The aim here is to find the biaxial strain in the (0001) plane at which the density of B2SbP (R3m) reaches 4.731 g/cm³, within 0.009 g/cm³. The calculations use MACE-MPA-0+D3(BJ) in MACE 0.3.16. The settings available for the runs were 0, +1, +2 and +3 %, and no others.

At 0 %, the first calculation gives 4.920 g/cm³.

The value so far is too high. Since stretching a crystal usually lowers its density, the next setting should lie on the side that corrects this, so we try +1 %, which gives 4.856 g/cm³.

The straight line through the last two points meets the target at roughly +3.0 %. At +3 %, the closest available setting, the result is 4.731 g/cm³.

The result is within the tolerance, so the search is complete after three runs in total.